To locate the thickness of a film with (11-20) faces that brings the mean nearest-neighbour distance of TaGaC2 (R3m) to 1.9685 Å (tolerance 0.0030 Å), we carried out a series of PET-MAD-S 1.6 calculations with UPET. Calculations are available only at the following settings: 3.4, 5.2, 6.9 and 8.6 Å.

We began at 6.9 Å, which yields 1.9779 Å. As the result lies above the target and a single run does not indicate which way to proceed, we tried 8.6 Å, which gives 1.9885 Å. The last step went in the wrong direction, so the next run was made on the other side, at 5.2 Å. It gives 1.9693 Å. This agrees with the target of 1.9685 Å within the tolerance, and the search ends after three runs.